For Nb (bcc), the biaxial strain in the (001) plane is varied until the volume per atom comes within 0.030 Å³ of 18.388 Å³. All runs use MACE-MPA-0 in MACE. The settings that can be computed are -1.5, -0.75, 0, +0.75 and +1.5 %.

Starting at 0 % gives a value of 18.248 Å³. So far the result is too low. Since stretching a crystal usually gives it more volume, the search moves to +0.75 %. The value there is 18.381 Å³. This is within the tolerance of the target. The search ends.